For MnPbO4 (Cmmm), the mean nearest-neighbour distance should reach 1.9686 Å, give or take 0.0020 Å. The setting varied is the biaxial strain in the (001) plane, and each run uses PET-OMat-S in UPET 0.3.1. Runs are available only at the following settings: -1.5, 0, +1.5 and +3 %.

A first run at 0 % yields 1.9813 Å.

Going to -1.5 % is the natural next step, because the value is too high and stretching a crystal usually moves its atoms apart. The run at -1.5 % gives 1.9691 Å.

This result is close enough to the target of 1.9686 Å, and the search stops after two runs.